Goal: a strain normal to the plane of -0.6 % for NbCo2 (cubic Laves), within 0.1 %, by choosing the biaxial strain in the (111) plane. Method: PET-OMat-S, run in UPET 0.3.1. Runs are available only at -1, -0.5, +0.5 and +1 %.

The starting point is -0.5 %. There the value is 0.3 %. So far the value is too high. We know that a crystal that is stretched in a plane usually gets thinner across it. The search therefore moves to +0.5 %. The result is -0.3 %. The last two runs define a straight line. That line hits the target at roughly +1.00 %. The run at +1 %, the nearest setting, gives -0.6 %. This meets the target within the tolerance. The search took three runs.